We looked for a crystal among 9 crystals that contain gold whose maximum lasting d-shell moment is 0.21 μB, within 0.02 μB, calculating one candidate at a time using PBEsol+DMFT in w2dynamics 1.1.5 on the bands of Quantum ESPRESSO 7.5. The crystal structures were relaxed beforehand with r2SCAN, a different method from the one used for the values here. The DMFT results are for the paramagnetic state at 600 K.

Earlier calculations give the following values of maximum instantaneous d-shell moment for the candidates.

```
candidate   structure  max. instantaneous moment of a d shell (μB)
Ni3AuSn2       P6/mmm                                        0.972
In2NiAgAu        P3m1                                        0.977
Ni5AuSn6          R-3                                        0.975
CoAuSn         I4/mmm                                        1.475
AuPd2        fluorite                                        0.692
AuRh3      Cu3Au type                                        1.313
InAu4Pd7        P-43m                                        0.656
MnCoAuGe        F-43m                                        3.892
In7Au4Pd        P-43m                                        0.641
```

For crystals that contain gold, previous calculations suggest a simple rule: where the maximum instantaneous d-shell moment is larger, the maximum lasting d-shell moment is mostly larger. The next candidate is picked accordingly. The first candidate is Ni5AuSn6, whose maximum lasting d-shell moment comes out at 0.07 μB. Too low, so we looked for a larger maximum instantaneous d-shell moment. The choice is AuRh3 (Cu3Au type), whose maximum instantaneous d-shell moment is 1.313 μB, and the result is 0.27 μB. The last two results, joined by a straight line, suggest a maximum instantaneous d-shell moment of about 1.212 μB. The nearest candidate still available is In2NiAgAu at 0.977 μB. It gives 0.12 μB. Result: none. Judging by the results so far and the search rule, the maximum instantaneous d-shell moment of the wanted crystal should be between 0.977 μB and 1.313 μB. No candidate left to try has a maximum instantaneous d-shell moment in that range. The best result, 0.27 μB, belongs to AuRh3 (Cu3Au type).